The biaxial strain in the (001) plane at which the mean nearest-neighbour distance of Ti3PtSi4 (Pm) attains 2.4435 Å, to within 0.0010 Å, is to be determined. For this purpose, calculations are carried out with PET-OMAD-S using UPET 0.3.1. The settings open to calculation are restricted to -1, 0, +1 and +2 %.

A value of 2.4570 Å results from the first run, at 0 %.

The value obtained so far is too high. Since stretching a crystal usually moves its atoms apart, the next run is made at −1 %, which gives 2.4434 Å.

This is within the tolerance, and the search ends.